Screening crystals that contain tellurium for a given maximum zone-centre phonon frequency without LO shift

The task is to find, among 11 crystals that contain tellurium, one whose maximum zone-centre phonon frequency without LO shift is 138.2 cm⁻¹ to within 20.0 cm⁻¹. Each candidate is calculated in turn with MACE-MPA-0+D3(BJ) in MACE 0.3.16.

Before starting, it helps to look at what is already known. The mean nearest-neighbour distance of each candidate has been calculated before and is given below.

```
candidate    structure  mean nearest-neighbour distance (Å)
La4Te3N2          Pnnm                                 2.67
Zn2CdTe3        Cmc2_1                                 2.68
Cs2Zn3TeN2      P6/mmm                                 2.43
Al2TeO6           Cmmm                                 1.88
Au2HgSiTe4       I-42m                                 2.63
Sb2TeSeS           R3m                                 2.86
Ca4TeSe3            Cm                                 2.86
CsLaTe2           R-3m                                 3.38
NaLaTe2           R-3m                                 3.21
ScSb3Te2Se4        R3m                                 2.85
WMoTe4           P-6m2                                 2.72
```

For crystals that contain tellurium, earlier results give a useful rule: the mean nearest-neighbour distance and the maximum zone-centre phonon frequency without LO shift mostly move in opposite directions, so a larger mean nearest-neighbour distance points to a lower maximum zone-centre phonon frequency without LO shift. We let this guide the search. Our first calculation is for Zn2CdTe3, with a result of 181.7 cm⁻¹. Since we are above the target, we move to a larger mean nearest-neighbour distance. The candidate is ScSb3Te2Se4 (2.85 Å), and it gives 253.6 cm⁻¹. The result for ScSb3Te2Se4 moved away from the target, against the rule of thumb. So mean nearest-neighbour distance is not all that counts, and we carry on with the search. To bring the result down, we pick a crystal with a larger mean nearest-neighbour distance, namely Sb2TeSeS at 2.86 Å. The calculation gives 235.2 cm⁻¹. The result is above the target, so the next candidate should have a larger mean nearest-neighbour distance. We take NaLaTe2, whose mean nearest-neighbour distance is 3.21 Å, and get 163.1 cm⁻¹. Drawing a straight line through the two latest results, we expect the target at a mean nearest-neighbour distance of about 3.33 Å. We take CsLaTe2, at 3.38 Å, and obtain 136.3 cm⁻¹. This crystal meets the target of 138.2 cm⁻¹ within the tolerance, so it is the one we were looking for. The search took five runs.